For Ca3SbN (Pm-3m), we look for the biaxial strain in the (111) plane that gives a mean nearest-neighbour distance of 2.556 Å (within 0.002 Å). Calculations with PBEsol in VASP 6.6.1 will tell us. The answer must come from the settings we can actually run. Those are -3, -2, -1 and 0 %, and only those.

We start at 0 %. The result is 2.605 Å. We are too high at the moment. Recall that stretching a crystal usually moves its atoms apart. This points us to -2 %, which gives 2.571 Å. Draw a straight line through the last two runs. It reaches the target at about -2.9 %. The nearest available setting is -3 %. It gives 2.555 Å. This is close enough to the target of 2.556 Å. We stop here.

All runs are collected in the following table. They appear in the order in which they were done.

<table>
<tr><th>strain (%)</th><th>mean nearest-neighbour distance (Å)</th></tr>
<tr><td>0</td><td>2.605</td></tr>
<tr><td>-2</td><td>2.571</td></tr>
<tr><td>-3</td><td>2.555</td></tr>
</table>